# The biaxial strain in the (001) plane at which Y3Sc2InN6 (Cm) reaches a target density

We determine the biaxial strain in the (001) plane for which the density of Y3Sc2InN6 (Cm) equals 5.905 g/cm³ within 0.020 g/cm³, and we do so by running PBEsol calculations in Quantum ESPRESSO. We can only run the calculations at -2, -1, 0, +1 and +2 %.

At +1 %, our first run yields 5.827 g/cm³.

The current value is too low, and stretching a crystal usually lowers its density. The next setting is therefore 0 %. It returns 5.909 g/cm³. The search stops here, with two runs in total, because this value matches 5.905 g/cm³ closely enough.